### Screening crystals of space group Pm-3m that contain carbon for a target Grüneisen parameter

Among 13 crystals of space group Pm-3m that contain carbon, we look for one whose Grüneisen parameter is 1.705, give or take 0.020, using PBEsol in VASP to calculate one candidate after another.

Each candidate's Debye temperature has been calculated before. The values are as follows.

```
candidate  elastic Debye temperature (K)
Zr3TiC4                            741.9
Lu3InC                             328.8
Y3TlC                              359.0
Ti3CdC                             569.8
Ti4C3N                             977.5
Hf3TaC4                            575.9
Hf3TiC4                            591.5
Zr4CN3                             698.0
ZrHf3C4                            577.6
Sc3TlC                             461.0
Hf4CN3                             536.6
Ti4CN3                             992.8
ZrTi3C4                            854.7
```

A pattern from earlier results for crystals of space group Pm-3m that contain carbon helps here: those whose Debye temperature is higher mostly have a Grüneisen parameter that is larger. For Lu3InC, the first candidate, the result is 1.231. The result is too low. Aiming higher, we pick a candidate with a higher Debye temperature, namely ZrTi3C4 with 854.7 K, and obtain 1.645. A straight line through the last two results puts the target at a Debye temperature of about 930.9 K. Of the crystals left, Ti4C3N comes nearest, at 977.5 K, and gives 1.688. This crystal meets the target, and the search stops here.